**Ti3AlC (Pm-3m): adjusting pressure to reach a required density**

At which pressure does the density of Ti3AlC (Pm-3m) reach 4.292 g/cm³, within 0.008 g/cm³? This is answered by calculations with PBE in SIESTA. Only the settings 0, 2, 4 and 6 GPa can be computed.

A first calculation at 0 GPa gives 4.140 g/cm³.
Result so far: too low. Physical basis for the next step: pressure raises the density. Next setting: 4 GPa, giving 4.244 g/cm³.
A straight line through the last two points puts the target near 5.8 GPa. We run at 6 GPa, the nearest available setting, and obtain 4.294 g/cm³.
The result lies within the tolerance of the target value, and the search stops after three runs.